For Cs2AgBiCl6 (Fm-3m), I want the pressure that puts the volume per atom at 28.7 Å³, within 0.1 Å³. The runs use PBEsol in VASP 6.6.1. My calculations cover 0, 1, 2 and 4 GPa and nothing else.

Starting at 1 GPa, I get 29.5 Å³. The value so far is too high. Since pressure lowers the volume per atom, I moved to 4 GPa, which gave 27.5 Å³.

A linear estimate gives about 2.2 GPa. The nearest setting to that is 2 GPa, where the result is 28.7 Å³. It meets the target of 28.7 Å³ within the tolerance, so I made no further runs.

Here is the complete set of runs, in the sequence in which I performed them.

\begin{tabular}{lr}
\hline
pressure (GPa) & volume per atom (Å³) \\
\hline
1 & 29.5 \\
4 & 27.5 \\
2 & 28.7 \\
\hline
\end{tabular}